### Which biaxial strain in the (0001) plane puts the volume per atom of GaInN2 (P3m1) where we want it

The question is at which biaxial strain in the (0001) plane the volume per atom of GaInN2 (P3m1) reaches 13.477 Å³, within 0.040 Å³. I answered it with SevenNet-l3i5 calculations in SevenNet 0.13.0. The choice is limited to -2, -1, 0, +1 and +2 %, so any answer has to be one of those.

Starting at 0 %, the run gives 13.880 Å³. At this point the result is too high. The physics helps here: stretching a crystal usually gives it more volume. So -1 % is the sensible next step, and it returns 13.685 Å³.

A linear estimate from the last two runs says about -2.1 %. So the next run is at -2 %, the nearest available, giving 13.489 Å³. That is within the tolerance, so the search stops here.